## Selecting a crystal by its ionisation energy from among films with (101) faces

Which of the 11 films with (101) faces reaches an ionisation energy of 4.8 eV, within 0.1 eV? The candidates are calculated in turn with PBEsol, using Quantum ESPRESSO.

Earlier calculations give the band gap for each candidate, as shown below.

| candidate | crystal structure | film | band gap (eV) |
|---|---|---|---|
| Li3Mg4CuN4(101) | – | 12 Å, Cu at the surface | 1.17 |
| Zr4HfO10(101) | I4/m | 8.5 Å | 3.91 |
| NaGaTe2(101) | I4/mcm | 15.5 Å | 0.64 |
| KInTe2(101) | I4/mcm | 11.1 Å | 1.19 |
| HfO2(101) | P4_2/nmc | 8.8 Å | 4.32 |
| CaWO4(101) | I4_1/a | 9.5 Å | 4.24 |
| Hf2N2O(101) | I4/mmm | 11.2 Å | 2.36 |
| InTe(101) | I4/mcm | 5.4 Å | 0.51 |
| Ba3In2O6(101) | I4/mmm | 8.2 Å | 1.17 |
| ZrGeO4(101) | I4_1/a | 8.8 Å | 3.35 |
| Ge3Se2O4(101) | – | 7 Å, Se at the surface | 0.66 |

In earlier results for films with (101) faces, the band gap and the ionisation energy mostly rise together: a larger band gap goes with a higher ionisation energy. This is used to select the next candidate.

The search opens with Li3Mg4CuN4(101). Its ionisation energy is 3.5 eV. The result falls short of the target. The next candidate therefore has a larger band gap: ZrGeO4(101) (3.35 eV), which gives 6.2 eV. According to a straight line through the last two points, the target lies at a band gap of about 2.22 eV. The remaining candidate closest to this is Hf2N2O(101) (2.36 eV), giving 5.1 eV. The value is above the target, which points to a smaller band gap. Accordingly, KInTe2(101) (band gap 1.19 eV) is calculated and gives 4.7 eV. Since this is within the tolerance, this crystal is the one that was looked for.